We look for the strain along [111] under uniaxial stress at which Rb2AgBiBr6 (Fm-3m) has a transverse strain of -0.76 %, within 0.07 %. The runs use PET-OMat-S in UPET. Calculations exist for -2, -1, +1 and +2 % and for no other settings.

A first calculation at -2 % returns 0.76 %. So far the result is too high. We know that a crystal that is stretched in one direction usually shrinks across it. This points to +1 %, which gives -0.36 %. A linear estimate from the last two runs points to about +2.1 %. We run the nearest setting, +2 %, and get -0.73 %. That matches -0.76 % within the tolerance, and the search is done.